## Setting the volume per atom of Ge2BiSbTe5 (R3m) by biaxial strain in the (0001) plane

The aim is to find the biaxial strain in the (0001) plane at which Ge2BiSbTe5 (R3m) has a volume per atom of 31.019 Å³ within 0.030 Å³, using rev-vdW-DF2 calculations in Quantum ESPRESSO. Runs are available only at -1.5, -1, -0.5 and 0 %.

A first calculation at 0 % yields 31.227 Å³. The result so far is too high. Since stretching a crystal usually gives it more volume, the next run uses −0.5 %, which gives 31.023 Å³. This is within the tolerance, and the search ends.